Among 10 crystals of three elements, I searched for one with a minimum direct gap of 0.422 eV, within 0.040 eV. The calculations used LDA in FLEUR MaX-R8.1, one candidate per run. The structures were not relaxed with the method used here. That step was done with HSE06+D3. The candidates and their known mean atomic mass:

```
candidate	structure	mean atomic mass (u)
Ca2Al2Se5	P-3m1	59
Zr3SeS5	R3	57
Cu2SnCl6	R-3	51
As2Te2S	R-3m	87
Mg2Al2Se5	P-3m1	55
Bi4P2Se3	P-3m1	126
Zn2Al2Se5	P-3m1	64
InBiS3	R3m	84
Sb2TeSe2	R-3m	106
Bi2Te2S	R-3m	141
```

Earlier results for crystals of three elements show that those with a higher mean atomic mass mostly have a smaller minimum direct gap. I used that to choose among the candidates.

1. The first candidate is InBiS3. Its minimum direct gap comes out as 1.212 eV.
2. The value is too high. Next came Bi2Te2S, with a higher mean atomic mass of 141 u. That gives 0.232 eV.
3. The linear estimate from the last two results points to a mean atomic mass near 130 u. The closest remaining candidate is Bi4P2Se3, with 126 u. Its result is 0.292 eV.
4. From the last two runs, a linear estimate gives a mean atomic mass of roughly 93 u. As2Te2S has 87 u, the nearest of those left. The result is 0.586 eV.
5. A straight line through the last two results puts the target at a mean atomic mass of about 109 u. Sb2TeSe2 comes nearest among those left, at 106 u. It gives 0.423 eV.

So Sb2TeSe2 fits, with a result of 0.423 eV. I needed five runs to get there.